It is to be determined at which share of S replaced by Se the lattice parameter b of Mo4Te5S3 (Cm) reaches 3.418 Å, within 0.003 Å. This is answered by calculations with rev-vdW-DF2 in Quantum ESPRESSO 7.5. Runs are restricted to the settings 0, 33.3, 66.7 and 100 %.

The first run is made at 100 % and gives 3.455 Å. The first run was made at the extreme setting of the range, and the value obtained there was too high. Only settings on one side remain, so 66.7 % is run next. It gives 3.437 Å. A straight line through the last two runs reaches the target at about 32 %. The nearest available setting, 33.3 %, is used next and gives 3.420 Å. The search therefore ends, the target of 3.418 Å having been reached within the tolerance after three runs.

All runs described above are listed in the table below in the order in which they were carried out.

```
share replaced (%)  b (Å)
100                 3.455
66.7                3.437
33.3                3.420
```